## Finding the pressure at which TaSbCl8 (Cmmm) reaches a target lattice parameter a

To find the pressure that brings the lattice parameter a of TaSbCl8 (Cmmm) to 7.2271 Å (tolerance 0.0090 Å), we ran a series of PET-OMat-S+D3(BJ) calculations in UPET 0.3.1. Within this study, runs can be made at 0, 0.5, 1, 1.5 and 2 GPa and at no other setting.

Starting from 2 GPa, we obtain 7.1100 Å. At this stage the result was too low. It is known that pressure usually shortens the lattice parameters, so 1 GPa was chosen next, giving 7.1806 Å.

A straight line through the last two runs reaches the target at about 0.34 GPa. The nearest available setting, 0.5 GPa, gives 7.2210 Å. With 7.2210 Å at 0.5 GPa, the search ends after three runs.